## A search among crystals of space group Pm for a given effective hole mass

The aim of this search is to find which of 13 crystals of space group Pm has an effective hole mass of 0.4 mₑ, within 0.1 mₑ. The effective hole mass is calculated for one candidate at a time with mBJ in VASP 6.6.1. Structural relaxation had been carried out in advance with r2SCAN, and the resulting geometries were used as given.

Earlier calculations give the following values of the minimum direct gap for the candidates.

\begin{tabular}{lr}
\hline
candidate & minimum direct gap (eV) \\
\hline
In3BN4 & 1.082 \\
In2AsP & 0.996 \\
Sc4AlIn3N8 & 2.212 \\
ScAl3N4 & 4.873 \\
ZrSnPb2O6 & 3.584 \\
Al3Ga3In2N8 & 2.037 \\
ScIn3N4 & 1.729 \\
AlGa4In3N8 & 1.866 \\
MgZn2GaInO6 & 2.386 \\
Sc2Al3B3N8 & 3.149 \\
Mg3Zn2CdTe6 & 2.320 \\
ScGa3N4 & 3.443 \\
ScAl3In4N8 & 1.975 \\
\hline
\end{tabular}

Among crystals of space group Pm, earlier results indicate that a larger minimum direct gap mostly goes with a larger effective hole mass. The selection of candidates is guided accordingly. The search started from ScGa3N4, for which the calculated effective hole mass is 0.7 mₑ. The last result is too high, so a crystal with a smaller minimum direct gap was taken next: Sc2Al3B3N8, with a minimum direct gap of 3.149 eV. It gave 1.5 mₑ. Contrary to the guiding tendency, Sc2Al3B3N8 led away from the target, which suggests that factors other than minimum direct gap play a part. Further candidates are examined below. Because the result is too high, a candidate with a smaller minimum direct gap followed, namely ScIn3N4 with 1.729 eV. The calculated value is 0.6 mₑ. A straight line through the last two results places the target at a minimum direct gap of about 1.413 eV. Of the remaining candidates, In3BN4 comes nearest, at 1.082 eV, and it gave 0.4 mₑ. The result matches the target of 0.4 mₑ, so this is the crystal that was looked for.